Which of 14 crystals that contain indium has an effective hole mass of 2.03 mₑ, within 0.08 mₑ? The effective hole mass is calculated with PBE in Quantum ESPRESSO, one candidate at a time. All crystal structures had first been relaxed with PBEsol. Previously calculated band gap per candidate:

| candidate | band gap (eV) |
|---|---|
| Sc2AlInN4 (Cm) | 1.3 |
| In2BN3 (P3m1) | 0.4 |
| InAlSb2 (P-4m2) | 0.5 |
| Y3Sc2InN6 (P2/m) | 0.6 |
| Al2InN3 (Cm) | 1.7 |
| Ga2InBiO6 (P-3m1) | 1.0 |
| Al2InP3 (P3m1) | 1.3 |
| Al2GaInO6 (P-3m1) | 2.7 |
| AlInO3 (R-3c) | 2.2 |
| ScInN2 (R-3m) | 1.9 |
| In4SeS3 (Pm) | 0.7 |
| Sc3In2N5 (R-3m) | 1.2 |
| AlIn2SbP2 (Imm2) | 0.3 |
| ScAl2InO6 (R3) | 3.5 |

Earlier results for crystals that contain indium show that those with a larger band gap mostly have a larger effective hole mass. Used this to choose the next candidate.

Started with Sc3In2N5. Its effective hole mass comes out at 0.41 mₑ.

Since the last result is too low, tried Al2GaInO6 (a larger band gap, 2.7 eV) and got 1.52 mₑ.

The last two results, joined by a straight line, meet the target at a band gap of about 3.4 eV. Of the remaining crystals, ScAl2InO6 (3.5 eV) is closest. It gives 2.01 mₑ.

Match found: this is the crystal that was looked for. Search closed.